### Finding the pressure that gives Zn3Sn3As4 (P-42m) the wanted mean nearest-neighbour distance

The question here is at which pressure the mean nearest-neighbour distance of Zn3Sn3As4 (P-42m) reaches 2.7022 Å, within 0.0020 Å. We answer it with PBE calculations in VASP 6.6.1. Only a fixed set of settings is available for runs, namely 0, 0.5, 1 and 2 GPa.

Starting at 2 GPa, we get 2.6772 Å.

So far the result is too low. The physics helps here: pressure usually brings the atoms closer together. Following that, we go to 0.5 GPa, which gives 2.7021 Å.

This is close enough to the target of 2.7022 Å, which ends the search after two runs.